We search 14 crystals with the rock-salt structure for a minimum direct gap of 11.02 eV, within 0.30 eV. Each candidate is calculated in turn with G0W0@PBE in VASP 6.6.1. The geometries come from an earlier relaxation with r2SCAN.

The mean atomic mass of each candidate is already known. The table lists it.

| candidate | mean atomic mass (u) |
|---|---|
| NaBr | 51 |
| RbI | 106 |
| SrS | 60 |
| BaSe | 108 |
| BaTe | 132 |
| LiCl | 21 |
| PbS | 120 |
| CaS | 36 |
| CaO | 28 |
| SrSe | 83 |
| NaF | 21 |
| CsH | 67 |
| KF | 29 |
| CaTe | 84 |

The choice follows a trend seen in earlier results for crystals with the rock-salt structure. Those with a higher mean atomic mass mostly have a smaller minimum direct gap. First comes SrSe. Its result is 4.20 eV. This is too low. So a crystal with a lower mean atomic mass is next: NaF, with a mean atomic mass of 21 u. It gives 10.88 eV. NaF meets the target with 10.88 eV. This took two runs.